The question is which biaxial strain in the (11-20) plane brings the mean nearest-neighbour distance of NbVN2 (P-6m2) to 2.137 Å, within 0.001 Å. Runs with PET-OMat-S in UPET are used to find it. The search is restricted to 0, +1, +2 and +3 %, since runs are possible at these settings alone.

The first run, at 0 %, gives 2.122 Å. It is known that stretching a crystal usually moves its atoms apart. With the current value too low, this fixes the side on which the next setting lies. The run at +1 % gave 2.126 Å. A linear estimate puts the target at roughly +3.8 %. The nearest setting, +3 %, gives 2.137 Å. The target was 2.137 Å, and this result lies within the tolerance. The search therefore ends.